This part of the report searches for the strain along [001] under uniaxial stress that gives SiO2 (rutile) a minimum direct gap of 5.538 eV, within 0.020 eV, based on calculations with PBEsol in GPAW 26.7.0. Only the settings -3, -2, -1 and 0 % were available for the runs.

The first run, at 0 %, gives 5.167 eV. A value below the target was obtained in the first run, which used a setting at one end of the range. The search is therefore continued on the one remaining side, with −1 %. The result is 5.293 eV. From a linear estimate based on the last two runs, the target should be reached at about −2.9 %. Running at the nearest available setting, −3 %, gives 5.537 eV. That is within the tolerance, so this run concluded the search.